We ask at which shear strain ε_xy the energy above the undeformed crystal of MgO (rock salt) reaches 7.1 meV/atom, within 0.4 meV/atom. We answer this with r2SCAN calculations in the unnamed code. Calculations are available only at +0.29, +0.57, +0.86, +1.14, +1.43, +1.71 and +2 %.

The initial setting is +0.29 %. It yields 0.2 meV/atom. The result to date is too low. The next step follows from the fact that the energy rises as the crystal is deformed further. Setting +0.57 % gives 0.6 meV/atom. The direction is correct and the distance is not yet sufficient. A run at +0.86 % returns 1.3 meV/atom.

The last step approached the target without reaching it. We push on to +1.14 % and obtain 2.4 meV/atom. The previous step helped but did not reach the target. We extend to +1.71 %, which gives 5.3 meV/atom. The change moved toward the target but fell short. The next run goes further, to +2 %. This yields 7.3 meV/atom. With this result inside the tolerance, the search stops.